**Target Fermi velocity for Ga2Cu (P4/mmm) and the biaxial strain in the (001) plane that gets there**

Runs with PBEsol in VASP are used to pin down the biaxial strain in the (001) plane at which the Fermi velocity of Ga2Cu (P4/mmm) equals 11.020 ×10⁵ m/s, to within 0.030 ×10⁵ m/s. Runs can only be done at -2.25, -1.5, -0.75 and 0 %. Nothing in between is available.

First run at 0 %: 10.690 ×10⁵ m/s. As the opening run used the end-most setting and the result was too low, the search can only go one way from here. -1.5 % gave 10.945 ×10⁵ m/s. On a straight line through the last two results, the target would lie at about -1.94 %. The nearest setting to hand is -2.25 %. It gives 11.071 ×10⁵ m/s. Closing this one unmatched. -2.25 % is the closest result (11.071 ×10⁵ m/s), but like its neighbour it sits outside the tolerance. Since 11.020 ×10⁵ m/s lies between the results for -2.25 % and -1.5 %, a straight-line estimate puts it at about -1.95 %.